The aim is to find the pressure at which Mg2SeS (P3m1) has a band gap of 4.280 eV, to within 0.020 eV. Calculations were performed with G0W0@PBE using ABINIT. Structural relaxation was carried out separately, with PBE, before the properties were computed. Results exist for the settings 0, 1, 2 and 4 GPa only. Intermediate settings were not computed.

At 0 GPa, the initial calculation yields 4.177 eV.

A value that is too low at the outermost setting leaves only one direction open. This was the outcome of the first run, and the search continued with 2 GPa, which gave 4.357 eV.

On a straight line through the last two results, the target lies at approximately 1.1 GPa. At 1 GPa, the closest available setting, the value is 4.270 eV.

As the result falls within the tolerance, the search is complete.